Among 10 crystals that contain chromium, one with a maximum atomic spin moment of 2.324 μB within 0.050 μB is sought. Candidates are calculated one after the other with PBEsol using GPAW. The following table lists the volume per atom of the candidates, taken from earlier calculations.

| candidate | structure | volume per atom (Å³) |
|---|---|---|
| MnCr3S4 | P2/m | 13.360 |
| Cr2S3 | R-3 | 15.726 |
| CrFe4SiB2 | I4/mcm | 9.549 |
| CrAgO2 | C2/m | 11.553 |
| CrSb2 | Pnn2 | 21.801 |
| MnCr2CoGe2 | P3m1 | 11.989 |
| CrGe2Se3 | Immm | 20.188 |
| CrCuSe2 | R3m | 18.435 |
| CrCl2 | Pnn2 | 21.257 |
| CrS2 | Fd-3m | 16.788 |

Among crystals that contain chromium, a larger volume per atom has generally been found to accompany a larger maximum atomic spin moment in earlier results. The selection of candidates is guided accordingly. As the first candidate, CrCl2 is calculated, yielding a maximum atomic spin moment of 3.323 μB. This value is too high, so a crystal with a smaller volume per atom is considered next: Cr2S3, whose volume per atom is 15.726 Å³. It gives 2.357 μB. The result matches the target of 2.324 μB within the tolerance, so this crystal is identified as the one sought.